At which biaxial strain in its plane does the mean nearest-neighbour distance of AlSe (single layer) reach 2.428 Å, within 0.002 Å? This is answered with r2SCAN calculations in VASP. Calculations can be carried out only at the following settings: -2, -1, 0, +1 and +2 %.

At 0 %, the first run gives 2.449 Å. Because stretching a crystal usually moves its atoms apart, a value that is too high indicates which side to search next. The choice is −2 %, giving 2.427 Å. That result lies within the tolerance, so the search stops here after two runs.